We want the biaxial strain in the (0001) plane at which MgTiBi2O6 (R-3) has a density of 7.8 g/cm³, give or take 0.1 g/cm³. The runs below use PBEsol in VASP. You can't pick an arbitrary value here. Runs are possible only at -3, -1.5, 0, +1.5 and +3 %.

At +3 % the result is 7.6 g/cm³. The value so far is too low. Since stretching a crystal usually lowers its density, the next setting to try is +1.5 %, and that gives 7.8 g/cm³. That is within the tolerance, so the search stops here.